## Biaxial strain in the (0001) plane needed for a chosen band gap in W4TeSe7 (P3m1)

At which biaxial strain in the (0001) plane does the band gap of W4TeSe7 (P3m1) reach 1.752 eV, within 0.008 eV? We answer this with PBE0@PBE calculations in GPAW. All crystal structures had been relaxed with PBE+D3(BJ) before these calculations. We can only run the calculations at -3, -1.5, 0, +1.5 and +3 %.

Starting at 0 % yields 1.737 eV.

The result is below the target. A single run cannot tell the direction, so the next one is at −3 %. It gives 1.837 eV.

At −3 % and 0 % the value is on opposite sides of the target. A run at −1.5 % gives 1.778 eV.

Neighbouring settings −1.5 % and 0 % bracket the target of 1.752 eV. Neither result is close enough. The nearer one is 0 %, with 1.737 eV. A straight line between them meets the target at about −0.5 %.

All runs described above are listed here in order.

```
strain (%)  band gap (eV)
0                   1.737
−3                  1.837
−1.5                1.778
```